## Biaxial strain in the (001) plane required for a target density in Sc4InN5 (I4/m)

The biaxial strain in the (001) plane at which the density of Sc4InN5 (I4/m) reaches 5.320 g/cm³, within 0.010 g/cm³, is sought by calculations with PBEsol in VASP 6.6.1. The available settings are limited to -1, 0, +1 and +2 %.

A value of 5.135 g/cm³ results from the initial run at +2 %. The value obtained so far is too low. Since stretching a crystal usually lowers its density, +1 % was run next, and 5.206 g/cm³ was obtained. The last two runs, joined by a straight line, point to about -0.6 %. The nearest setting that can be used is -1 %, where 5.350 g/cm³ is found. The target lies between the results at -1 % and +1 %, so 0 % is run next. It gives 5.278 g/cm³. No setting gives a result within the tolerance. The target of 5.320 g/cm³ lies between the results for the neighbouring settings -1 % and 0 %, but neither is close enough. The closest is -1 %, with 5.350 g/cm³. A straight line between the two results reaches 5.320 g/cm³ at about -0.6 %.